### Target lattice parameter a for BaCd (CsCl type): search over share of Cd replaced by Zn

At which share of Cd replaced by Zn does the lattice parameter a of BaCd (CsCl type) reach 5.799 Å, within 0.010 Å? Calculations with PBEsol in VASP 6.6.1 answer this. Runs are possible only at 0, 33.3, 66.7 and 100 %.

Starting at 66.7 %, the result is 5.732 Å. This is too low, and one run does not show which way to go, so a second run is made at 0 %. It gives 5.871 Å. The linear estimate from the last two runs is about 35 %. The next run uses the nearest available setting, 33.3 %, and gives 5.804 Å. With this result inside the tolerance, the search for 5.799 Å is complete.